## Choosing the thickness of a film with (11-20) faces that gives Al2PN (P3m1) a target surface energy

The task in this exercise is to find the thickness of a film with (11-20) faces that brings the surface energy of Al2PN (P3m1) to 0.26 J/m², to within 0.02 J/m², using BLYP as implemented in SIESTA 5.4.2. Calculations are available only at the following settings: 5.2, 7, 8.7 and 10.5 Å.

A first calculation at 8.7 Å returns 0.21 J/m². The value is too low, but one result does not show the direction. A second run at 5.2 Å gives 0.57 J/m².

The results at 5.2 Å and 8.7 Å bracket the target. At 7 Å, in between, we obtain 0.27 J/m². That value lies close enough to the target of 0.26 J/m², and the search stops after three runs.